MnSi (P2_13): reaching a target mean nearest-neighbour distance by varying the strain along [111] under uniaxial stress

Which strain along [111] under uniaxial stress gives MnSi (P2_13) a mean nearest-neighbour distance of 2.250 Å? A result within 0.001 Å counts as a hit. Runs are made with LDA in GPAW 26.7.0. Only a fixed set of settings is available. These are -1.6, -0.8, 0, +0.8 and +1.6 %.

A first run at 0 % gives 2.244 Å.

The result so far is too low. We know that stretching a crystal usually moves its atoms apart. So the next run uses +1.6 %. It gives 2.250 Å.

This result matches 2.250 Å within the tolerance. So the search is complete.